### Search over biaxial strain in the (001) plane for a target density in AgMo (P4/mmm)

We looked for the biaxial strain in the (001) plane at which AgMo (P4/mmm) has a density of 10.23 g/cm³, to within 0.02 g/cm³, using PET-OMat-S in UPET. Calculations could be set up at -1.2, 0, +1.2 and +2.4 % and at no other settings.

A first run was made at 0 % and gave 10.35 g/cm³. Because stretching a crystal usually lowers its density and the last result was too high, the next setting followed directly: +1.2 %. Its run gave 10.22 g/cm³.

The value was within the tolerance, so we stopped after two runs. Interpolated between the runs, exactly 10.23 g/cm³ would be reached at about +1.11 %.